The question addressed is which strain along [001] under uniaxial stress gives CaGa4O7 (C2/c) a minimum direct gap of 4.06 eV to within 0.01 eV. The answer comes from a series of HSE06@PBE calculations in GPAW 26.7.0. A prior relaxation with PBE provided the crystal structures on which these calculations are based. No runs can be made between the listed settings, which are -3, -2, -1 and 0 %.

A first calculation at 0 % yields 4.16 eV. With the starting setting at the edge of what is available and its result above the target, the search can only proceed in one direction. It moves to -2 %, where the calculation returns 4.10 eV. Drawing a straight line through the two most recent results puts the target near -3.3 %, so the next run uses the closest available setting, -3 %, and obtains 4.06 eV. Since the result falls inside the tolerance, the search is complete after three runs.

All of these runs are collected in the following table, in the sequence in which they were carried out.

```
strain (%)  minimum direct gap (eV)
0                              4.16
-2                             4.10
-3                             4.06
```